# Finding the thickness of a film with (001) faces that gives CsClO4 (F-43m) the wanted band gap

Question: which thickness of a film with (001) faces brings the band gap of CsClO4 (F-43m) to 5.67 eV, within 0.03 eV? We use PBE+D3 calculations in SIESTA to find out. Structure relaxation was a separate step. It used another method, PBE. Pick the setting from this list: 4, 8.1, 12.1 and 16.2 Å. Other values cannot be run.

The search starts at 12.1 Å, with a result of 5.44 eV. Too low. With only one run, the direction is unknown. So we try 4 Å next and get 5.87 eV.

The target lies between the results at 4 Å and 12.1 Å. So we try 8.1 Å, which lies between them. The result is 5.65 eV. That meets the target of 5.67 eV. No more runs are needed.

The table below lists all runs in the order in which they were made.

```
thickness (Å)  band gap (eV)
12.1                    5.44
4                       5.87
8.1                     5.65
```